The task is to find the biaxial strain in the (001) plane at which the band gap of Ge2SiN4 (P2_1/m) reaches 3.208 eV, within 0.020 eV. LDA calculations in CP2K provide the answer. We can run calculations only at -1.5, -0.75, 0, +0.75 and +1.5 %.

We start at -0.75 % and obtain 3.569 eV. Too high. Since one point does not fix the direction, a second run at 0 % follows and yields 3.472 eV. The straight line through the two latest runs hits the target at about +2.04 %. We take +1.5 %, the nearest setting, and obtain 3.215 eV. The run at +1.5 % returns 3.215 eV, which meets the target of 3.208 eV. We stop after three runs.